### Matching a desired volume per atom among crystals of four elements

Which of 11 crystals of four elements has a volume per atom of 11.40 Å³, within 0.50 Å³? To find out, the volume per atom is calculated with WC in SIESTA 5.4.2, one candidate at a time.

The following table gives the known mean atomic mass for every candidate.

```
candidate    structure  mean atomic mass (u)
KNaGa2O4          C2/m                  33.2
ZrRuSiN            R3m                  58.6
SiGeSn2O8          P-1                  38.8
KLiCu2Te2        P-3m1                  71.4
Ga2AgAsS2        I-4m2                  64.4
Zn5HgTe3Se3       P3m1                  95.6
Ti2VWO8           Cmmm                  38.2
BaCa3Cl4F4        I4mm                  39.6
BaCaZr2O6         Amm2                  45.6
Ti5NiSi2B         Amm2                  40.6
Ba3HfTi2O9       P-3m1                  55.3
```

Past results for crystals of four elements suggest that a higher mean atomic mass mostly comes with a larger volume per atom. The search leans on that tendency when picking candidates.

The first candidate is Ba3HfTi2O9, and its volume per atom comes out at 13.13 Å³.

The value lies above the target. A lower mean atomic mass is needed, and BaCaZr2O6, with 45.6 u, gives 14.36 Å³.

Contrary to the rule of thumb, BaCaZr2O6 lands further from the target, a reminder that the mean atomic mass does not tell the whole story. The search continues from here. Since the value is above the target, the search moves to a crystal with a lower mean atomic mass, namely KNaGa2O4 (33.2 u), which gives 11.47 Å³.

This result is close enough to the target of 11.40 Å³, which makes this crystal the one sought.